The goal is the biaxial strain in the (001) plane at which Ga2CdSe4 (I-4) has a density of 5.287 g/cm³, to within 0.010 g/cm³. Runs use PET-OMAD-S in UPET. Only the settings 0, +1.5, +3 and +4.5 % are available for runs.

At 0 %, the calculation gives 5.327 g/cm³.

Stretching a crystal usually lowers its density. With the value so far too high, the search continues at +1.5 %, which yields 5.260 g/cm³.

Between 0 % and +1.5 % there is no further setting, and the target 5.287 g/cm³ lies between their results. Neither is within the tolerance. The closest result is 5.260 g/cm³, from +1.5 %. Interpolating linearly, the target would be met at about +0.9 %.